We want to find the biaxial strain in the (001) plane at which the volume per atom of Mg4Te3S (P-4m2) reaches 31.07 Å³, within 0.03 Å³. To answer this, we run calculations with optB88-vdW in SIESTA 5.4.2. The calculations are possible at -0.75, 0, +0.75 and +1.5 % and at no other setting.

We start at +1.5 % and obtain 31.38 Å³. The current value is too high, and stretching a crystal usually gives it more volume. The next setting is therefore +0.75 %. It returns 31.28 Å³. A straight line through the last two runs reaches the target at about -0.83 %. The nearest available setting is -0.75 %, which gives 31.02 Å³. Since the results at -0.75 % and +0.75 % bracket the target, we choose 0 %, which lies between them, and obtain 31.15 Å³. The search ends here without a setting that works. Between -0.75 % and 0 % the result crosses 31.07 Å³, but both values fall outside the tolerance. Of the two, -0.75 % comes closest with 31.02 Å³. A straight line between them hits the target at roughly -0.46 %.